**Adjusting the minimum direct gap of Ba2ScGaO4F2 (I4/mmm) by varying the biaxial strain in the (110) plane**

Which biaxial strain in the (110) plane brings the minimum direct gap of Ba2ScGaO4F2 (I4/mmm) to 3.471 eV, within 0.010 eV, was established by successive LDA calculations with VASP 6.6.1. Only the settings -1, -0.5, 0, +0.5 and +1 % can be examined, as the runs are restricted to these values.

A first run at 0 % produces 3.527 eV.

The value is too high, but the direction of the required change is not yet known. A calculation at -0.5 % gives 3.554 eV.

Drawing a straight line through the last two points suggests a setting of about +1.04 %. The calculation at +1 %, the nearest possible value, gives 3.441 eV.

A straight line through the last two results reaches the target at about +0.60 %. The nearest available setting is +0.5 %, which gives 3.489 eV.

The neighbouring settings +0.5 % and +1 % enclose the target of 3.471 eV, yet both results miss it by more than the tolerance. The best available choice is therefore +0.5 %, which gives 3.489 eV. A straight line between the two results meets the target near +0.69 %.